Tuning the density of YAl2InN4 (P3m1) by share of In replaced by Sc

This entry tracks a search for the share of In replaced by Sc that brings the density of YAl2InN4 (P3m1) to 4.0 g/cm³, within 0.1 g/cm³, using PBE calculations in VASP 6.6.1. Bear in mind that we can only look at 0, 33.3, 66.7 and 100 %, since those are the settings for which runs can be done here.

A first calculation at 33.3 % yields 4.4 g/cm³. Too high so far, and one point is not enough to choose a direction. The second run, at 100 %, gives 3.8 g/cm³. A straight-line estimate through the last two runs lands at about 78 %. Since 66.7 % is the nearest available setting, that was run next, giving 4.1 g/cm³. That meets the target within the tolerance, which ends the search after three runs.